Using GPAW 26.7.0 with PBEsol, we search for the pressure that gives Ti3Sn (P6_3/mmc) a mean nearest-neighbour distance of 2.832 Å, accepting any result within 0.004 Å of this value. Within the present set of calculations, the setting can take only the values 0, 3, 6, 9 and 12 GPa, and values in between are not accessible.

At 0 GPa, the starting point of the search, the result is 2.882 Å.

As the current result is too high and pressure usually brings the atoms closer together, the search continues on the side this indicates, with 6 GPa. That run gives 2.842 Å.

Moving on in the same direction, as the last step did not go far enough, we calculate at 12 GPa and obtain 2.807 Å.

From a straight line through the last two points, the target should lie at about 7.7 GPa. The closest setting that can be used is 9 GPa, which yields 2.824 Å.

No available setting meets the tolerance. The target of 2.832 Å lies between the results for the neighbouring settings 6 GPa and 9 GPa, but neither comes close enough. The closer of the two is 9 GPa, with 2.824 Å, and a straight line between the two results reaches the target at about 7.7 GPa.